Candidates from 9 films with (100) faces are calculated one by one with r2SCAN in the unnamed code until one has an ionisation energy of 4.38 eV within 0.10 eV. The table lists the mean nearest-neighbour distance of each candidate from previous calculations.

| candidate | crystal structure | film | mean nearest-neighbour distance (Å) |
|---|---|---|---|
| ZrSO(100) | P4/nmm | 10.7 Å | 2.3084 |
| In2CuAgTe2Se2(100) | C2 | 12.2 Å | 2.5430 |
| BaAgSeF(100) | P4/nmm | 4.3 Å | 2.5900 |
| AlAgHg2S4(100) | I-42m | 8.6 Å | 2.3182 |
| Ag3AsS4(100) | Pmn2_1 | 15.5 Å | 2.3060 |
| SiGeO4(100) | Cmmm | 9.2 Å | 1.7634 |
| KAlF4(100) | – | 7 Å, F at the surface | 1.8444 |
| Ca2SnO4(100) | Pbam | 5.7 Å | 2.1054 |
| Ga5AsP3N(100) | Imm2 | 7.5 Å | 2.2196 |

Among films with (100) faces, a larger mean nearest-neighbour distance has mostly gone with a lower ionisation energy in earlier results. The choice is guided by this.

First, ZrSO(100) is calculated, giving 6.17 eV.

This is too high, so a crystal with a larger mean nearest-neighbour distance follows: BaAgSeF(100) (2.5900 Å), which gives 4.31 eV.

This crystal matches the target of 4.38 eV within tolerance and is the one sought, found after two runs.